Identifying crystals that contain barium with a target maximum zone-centre phonon frequency without LO shift

Among 15 crystals that contain barium, we seek one with a maximum zone-centre phonon frequency without LO shift of 667 cm⁻¹ to within 20 cm⁻¹, calculating the maximum zone-centre phonon frequency without LO shift with SevenNet-0 in SevenNet 0.13.0 for one candidate at a time. The table below gives the volume per atom of each candidate, taken from previous calculations.

| candidate | volume per atom (Å³) |
|---|---|
| BaMnAsP (I4/mmm) | 22.535 |
| BaCaZrTiO6 (P4mm) | 14.391 |
| Ba2TiPbO6 (Amm2) | 15.296 |
| BaSrZrSnO6 (Pmmm) | 14.690 |
| BaGe2O5 (P-1) | 13.214 |
| BaSrHf2O6 (R3m) | 14.525 |
| Ba2ZrRuO6 (P4/mmm) | 14.484 |
| Ba2TaRuO6 (Fm-3m) | 13.831 |
| BaMgFeH6 (F-43m) | 10.789 |
| Rb2BaSrBr6 (P2_1/c) | 42.265 |
| BaSnPbO4 (Cmc2_1) | 16.808 |
| BaHf2PbO6 (Amm2) | 14.710 |
| BaNaZr2O6 (P4/mmm) | 15.124 |
| BaSnCO (P3m1) | 20.342 |
| Ba2CuTe3 (P-6) | 47.955 |

For crystals that contain barium, earlier data suggest that the maximum zone-centre phonon frequency without LO shift is mostly lower where the volume per atom is larger, which is used to direct the search.

BaCaZrTiO6 is calculated first and gives 794 cm⁻¹.

As this exceeds the target, a crystal with a larger volume per atom is chosen next: BaSnCO, with 20.342 Å³, which gives 527 cm⁻¹.

A linear estimate from the last two results suggests that the target corresponds to a volume per atom near 17.222 Å³. The nearest remaining candidate is BaSnPbO4, with 16.808 Å³, which yields 674 cm⁻¹.

The result agrees with 667 cm⁻¹ within the tolerance, so this crystal is the one sought.